The task is to identify, among 9 crystals that contain cadmium, one with a mean nearest-neighbour distance of 3.034 Å within 0.030 Å. Calculations with r2SCAN in VASP are carried out for one candidate at a time. The search can draw on the mean atomic mass, which is known for each candidate and listed below.

| candidate | structure | mean atomic mass (u) |
|---|---|---|
| MgCdAsCl | P3m1 | 61.77 |
| MgCdSn2S4 | Cmmm | 62.80 |
| Cd6Te3SeS2 | Cm | 100.03 |
| In2CdGeO6 | P-6m2 | 51.07 |
| CdO | rock salt | 64.20 |
| HfCd4SnO8 | P2/m | 62.49 |
| HgCdTe2 | P4/mmm | 142.05 |
| CdCuSiGeO6 | R3 | 37.27 |
| Cd2SiSnAs4 | Fmm2 | 83.91 |

Earlier results for crystals that contain cadmium show that those with a higher mean atomic mass mostly have a larger mean nearest-neighbour distance, and this guides the choice of candidates.

The search started from CdO, for which the calculated mean nearest-neighbour distance is 2.362 Å. The result lies below the target. Accordingly, HgCdTe2 was selected, whose mean atomic mass of 142.05 u is higher. Its calculation yielded 3.035 Å. This identifies the crystal sought, and no further candidates need to be examined.